Our goal is a mean nearest-neighbour distance of 2.6935 Å, within 0.0300 Å, and the candidates are 11 crystals of four elements. Each is calculated separately with PET-OMAD-S using UPET 0.3.1.

The following table gives the known mean atomic mass of each candidate.

```
candidate,mean atomic mass (u)
Zr2TaNbN4 (P2_1/m),64.0
MgPb3Se2S2 (Cm),108.5
Ca2Mg4Bi3P (P3m1),83.5
Zn2Cd2TeSe3 (R3m),90.0
Ba2TiTaO6 (Fm-3m),59.9
AlIn2SbAs2 (Imm2),88.0
Mg2SiSnN4 (Pm),31.4
Tl2BiSbS4 (C2/m),108.5
Cd4TeSe2S (Pm),95.9
Zr2Ge2SeS (P4mm),73.1
ZnCu2SiTe4 (I-42m),91.4
```

In earlier results for crystals of four elements, a higher mean atomic mass has mostly been accompanied by a larger mean nearest-neighbour distance. We use this trend to decide which of the candidates to examine.

The search begins with Ca2Mg4Bi3P, which yields 2.8564 Å. Being above the target, the result points toward a lower mean atomic mass, so we calculate Zr2TaNbN4 (64.0 u) and find 2.2036 Å. From the last two points, a straight line reaches the target at a mean atomic mass of about 78.6 u. We therefore calculate Zr2Ge2SeS, whose mean atomic mass of 73.1 u is closest, and obtain 2.6763 Å. Because this result meets the target of 2.6935 Å within the tolerance, this crystal is the one the search was after.